We looked for the strain along [1-100] under uniaxial stress at which the volume per atom of HfSiC2 (P3m1) comes to 13.05 Å³, allowing a tolerance of 0.01 Å³. Each run used PBEsol in VASP. Bear in mind that we can only look at 0, +1, +2 and +3 %, since those are the settings for which runs can be done here.

The search begins at 0 %, which gives 12.96 Å³. The value so far is too low. Since stretching a crystal usually gives it more volume, the next setting to try is +2 %, which gives 13.05 Å³. That meets the target within the tolerance, which ends the search after two runs.